At which pressure does the Fermi velocity of MoC (WC type) equal 5.96 ×10⁵ m/s, within 0.01 ×10⁵ m/s? The question is answered by r2SCAN calculations in Quantum ESPRESSO. Before these calculations, the structures had been relaxed with PBEsol. The admissible settings for a run are limited to 0, 2.5, 5 and 10 GPa.

At 0 GPa, the first run yields 5.90 ×10⁵ m/s. The value from the first run was too low, and that run already used an extreme setting. So the search can only go one way. 5 GPa comes next and gives 5.99 ×10⁵ m/s.

The straight line through the two most recent points crosses the target at about 3.3 GPa. A run at 2.5 GPa, the nearest available setting, gives 5.94 ×10⁵ m/s. No available setting met the tolerance. The target of 5.96 ×10⁵ m/s lies between the results for the neighbouring settings 2.5 GPa and 5 GPa, but neither falls within the tolerance. The closer of the two is 2.5 GPa, with 5.94 ×10⁵ m/s. Linear interpolation between the two results places the target at about 3.5 GPa.

The runs described above are listed in the following table in the order in which they were carried out.

| pressure (GPa) | mean Fermi velocity (×10⁵ m/s) |
|---|---|
| 0 | 5.90 |
| 5 | 5.99 |
| 2.5 | 5.94 |